## Determination of the biaxial strain in the (001) plane that gives Nb2RuWO8 (Cmm2) a specified volume per atom

To establish the biaxial strain in the (001) plane that gives Nb2RuWO8 (Cmm2) a volume per atom of 11.636 Å³, within 0.020 Å³, a series of PBE calculations is run in VASP. Calculations are available only at -1, 0, +1 and +2 %.

The first run, at 0 %, gives 11.516 Å³.

Because stretching a crystal usually gives it more volume, a value that is too low points to +2 % as the next setting. This run gives 11.794 Å³.

On a linear estimate from the last two points, the target would be met at about +0.9 %. A run at +1 %, the nearest setting available, gives 11.650 Å³.

The result meets the target of 11.636 Å³ within the tolerance, so the search stops after three runs.

The runs described above are listed below in the order in which they were carried out.

| strain (%) | volume per atom (Å³) |
|---|---|
| 0 | 11.516 |
| 2 | 11.794 |
| 1 | 11.650 |